Let's search 16 crystals that contain selenium for one whose volume per atom comes to 21.763 Å³, within 0.300 Å³, calculating one candidate at a time with PBE+D3 in CP2K. The table gives the mean atomic mass for all the candidates, known beforehand.

| candidate | structure | mean atomic mass (u) |
|---|---|---|
| GaAuTeSe | P-6m2 | 118 |
| NaBiSe2 | Fd-3m | 97 |
| Hg2SeS | P3m1 | 128 |
| Ga2TeSe | P3m1 | 87 |
| KTlSeO | Pmm2 | 85 |
| BaCu2Se2 | I4/mmm | 84 |
| In2SeS | P-6m2 | 85 |
| SrSbSe3 | R-3 | 89 |
| MgZn2Se3 | Imm2 | 65 |
| Zn2SeS | P3m1 | 60 |
| InCuSe2 | I-42d | 84 |
| GeSeS | P3m1 | 61 |
| Bi3Se4 | R-3m | 135 |
| Cd2SeS | P3m1 | 84 |
| ZnCdTeSe | P3m1 | 96 |
| Cd3TeSeS | P3m1 | 96 |

Going by earlier results for crystals that contain selenium, those whose mean atomic mass is higher mostly have a volume per atom that is larger. That steers the next pick. The first candidate is ZnCdTeSe, and it gives 28.788 Å³. The result exceeds the target, and the search turns to a lower mean atomic mass. The choice is GeSeS, at 61 u, which yields 21.638 Å³. So this is the crystal we were looking for.